The question addressed here is what biaxial strain in the (0001) plane gives GaAlAs2 (R3m) a minimum direct gap of 0.767 eV, within 0.020 eV. It is answered by a sequence of PBE calculations in GPAW. Calculations are available only at the following settings: -1, 0, +1 and +2 %.

The first run, at +1 %, gives 0.504 eV.

The result lies below the target. To establish the direction of the trend, a second run is performed at 0 %, with the result 0.680 eV.

The change went the right way but fell short of the target. The setting is therefore moved further, to -1 %, where the result is 0.770 eV.

This is close enough to the target of 0.767 eV to satisfy the tolerance. The search therefore ends, having required three runs.

By interpolation between the results, the setting for exactly 0.767 eV is estimated at about -0.97 %.